We sought the biaxial strain in the (001) plane at which the strain normal to the plane of Ge2SiN4 (Cc) reaches 0.419 % within 0.100 %, using PET-OMAD-S calculations in UPET 0.3.1. Calculations are available only at the following settings: -1.5, -0.75, +0.75 and +1.5 %.

At +1.5 %, the calculation gives -0.978 %.

It is known that a crystal that is stretched in a plane usually gets thinner across it. As the value so far was too low, the search moved to -0.75 %, where the result was 0.462 %. The tolerance is thus satisfied, and the search terminates after two runs.